The exercise asked at which biaxial strain in the (0001) plane the strain normal to the plane of InAgO2 (R-3m) reached 0.449 %, within 0.060 %. Calculations with PBEsol in VASP were used to answer it. Runs could be carried out only at -1, -0.5, +0.5 and +1 %, so the search was restricted to these settings.

We began at +0.5 % and obtained -0.285 %. The result so far was too low. Since a crystal that is stretched in a plane usually gets thinner across it, the next run used -0.5 %, which gave 0.285 %. Treating the last two results as lying on a straight line gave an estimate of about -0.79 %, so the next run was made at -1 %, yielding 0.570 %. The search stopped at the neighbouring settings -1 % and -0.5 %. Their results enclosed the target of 0.449 %, yet neither came within the tolerance. Of the two, -1 % came closer, giving 0.570 %. Interpolating in a straight line gave an estimate of about -0.79 %.